The aim here is to find the share of Cl replaced by Br at which the volume per atom of CuCl (zinc blende) reaches 18.776 Å³, within 0.200 Å³. This is done with calculations using PBEsol in GPAW. It should be kept in mind that runs are possible only at 0, 25, 50, 75 and 100 %.

At 25 %, the first calculation gives 19.521 Å³.

The result lies above the target, but with only one run it is not clear which way to move. A second run at 0 % gives 18.731 Å³.

The result is within the tolerance, so the search is complete after two runs.